We want to find the biaxial strain in the (001) plane at which Ta5Ge3 (I4/mcm) has a mean nearest-neighbour distance of 2.627 Å, to within 0.002 Å, using PET-OMat-S calculations in UPET. Calculations are available only at the following settings: -0.75, 0, +0.75 and +1.5 %.

A first calculation at +0.75 % yields 2.645 Å. The value so far is too high. Since stretching a crystal usually moves its atoms apart, the next setting to try is −0.75 %, which gives 2.626 Å. This is close enough to 2.627 Å to end the search, which took two runs in total. If exactly 2.627 Å is wanted, interpolation between the runs suggests about −0.671 %.